**Formation energy across crystals of space group C2/m: finding a suitable candidate**

We look among 12 crystals of space group C2/m for one with a formation energy of -1.523 eV/atom, to within 0.080 eV/atom. Each candidate is calculated separately with vdW-DF-cx in SIESTA.

The table below lists the mean nearest-neighbour distance of each candidate, taken from earlier calculations.

\begin{tabular}{lr}
\hline
candidate & mean nearest-neighbour distance (Å) \\
\hline
GaCuBr4 & 2.58 \\
Hf3TiSe8 & 2.59 \\
Hf4CN3 & 2.26 \\
SiGePb2 & 2.57 \\
Hg2Pb3Se5 & 2.93 \\
Ba3CdFe2O6 & 2.16 \\
Hf3SnSe8 & 2.64 \\
GeSnSb4Te8 & 3.04 \\
Ba2LaRuO6 & 2.16 \\
HfNb3N4 & 2.24 \\
Al3Ni2Cu3 & 2.41 \\
Ta2SeS4 & 2.43 \\
\hline
\end{tabular}

For crystals of space group C2/m, previous results indicate that the formation energy mostly rises with the mean nearest-neighbour distance: a larger mean nearest-neighbour distance tends to mean a higher formation energy. The choice of candidate follows this trend. The calculation for GaCuBr4, our first candidate, returns -0.875 eV/atom. That is above the target, so the next candidate should have a smaller mean nearest-neighbour distance: Al3Ni2Cu3, whose mean nearest-neighbour distance is 2.41 Å. It gives -0.283 eV/atom. Al3Ni2Cu3 went the wrong way, contrary to the rule of thumb. Clearly the mean nearest-neighbour distance does not decide everything here, and we carry on. Since the value is too high, the next choice is Ba3CdFe2O6, whose mean nearest-neighbour distance of 2.16 Å is smaller. It yields -2.087 eV/atom. The last two results, joined by a straight line, indicate a mean nearest-neighbour distance of about 2.24 Å. The next candidate is therefore HfNb3N4, whose mean nearest-neighbour distance of 2.24 Å is closest, and the calculation gives -1.500 eV/atom. This crystal falls within the tolerance of the target, so the search ends with it.